Here 10 crystals that contain carbon are screened for a maximum zone-centre phonon frequency without LO shift of 538.40 cm⁻¹, within 30.00 cm⁻¹. The maximum zone-centre phonon frequency without LO shift of each candidate is computed separately with SevenNet-l3i5 in SevenNet.

Earlier calculations give the volume per atom of every candidate. These values are collected in the table below.

```json
[
  {"candidate": "Nb4CN3", "structure": "Pm-3m", "volume per atom (Å³)": 11.11},
  {"candidate": "Lu2C2O7", "structure": "C2/m", "volume per atom (Å³)": 10.54},
  {"candidate": "La6ZnSnC2", "structure": "P4/mmm", "volume per atom (Å³)": 28.54},
  {"candidate": "Hf4CN", "structure": "Cmmm", "volume per atom (Å³)": 15.95},
  {"candidate": "NbSi7C8", "structure": "R3m", "volume per atom (Å³)": 10.95},
  {"candidate": "TiAl2W3C2", "structure": "P3m1", "volume per atom (Å³)": 13.52},
  {"candidate": "TiTa2Nb5C4", "structure": "P3m1", "volume per atom (Å³)": 14.13},
  {"candidate": "Ca2SiCO6", "structure": "R32", "volume per atom (Å³)": 13.54},
  {"candidate": "TaNbSi3C5", "structure": "P3m1", "volume per atom (Å³)": 11.96},
  {"candidate": "La6ZnSiC2", "structure": "P4/mmm", "volume per atom (Å³)": 27.64}
]
```

The choice of candidates rests on earlier results for crystals that contain carbon. In these, the maximum zone-centre phonon frequency without LO shift is mostly lower where the volume per atom is larger.

1. The first candidate, Nb4CN3, gives 498.95 cm⁻¹.
2. Since the result is too low, Lu2C2O7 is chosen next for its smaller volume per atom of 10.54 Å³. It yields 1111.26 cm⁻¹.
3. Since the result lies above the target, a crystal with a larger volume per atom is taken next: NbSi7C8, at 10.95 Å³, which gives 861.46 cm⁻¹.

The search ended after three runs without a match. The results so far and the rule that guided the search place the wanted crystal at a volume per atom between 10.95 Å³ and 11.11 Å³. None of the untried candidates has a volume per atom in that interval. The closest result was that of Nb4CN3, at 498.95 cm⁻¹.